This search looks for the pressure that gives BN (P-6m2) a lattice parameter c of 6.329 Å, within 0.010 Å. All runs use rev-vdW-DF2 in Quantum ESPRESSO. The available settings are 0, 0.5, 1 and 1.5 GPa. No others can be run.

The search starts at 1 GPa, which gives 6.358 Å. The value so far is too high. It is known that pressure usually shortens the lattice parameters. So the next setting is 1.5 GPa. It gives 6.295 Å. The target 6.329 Å lies between the results for 1 GPa and 1.5 GPa. These two are neighbours among the available settings. Both results are outside the tolerance. The closest is 1 GPa, at 6.358 Å. Linear interpolation puts the target at about 1.23 GPa.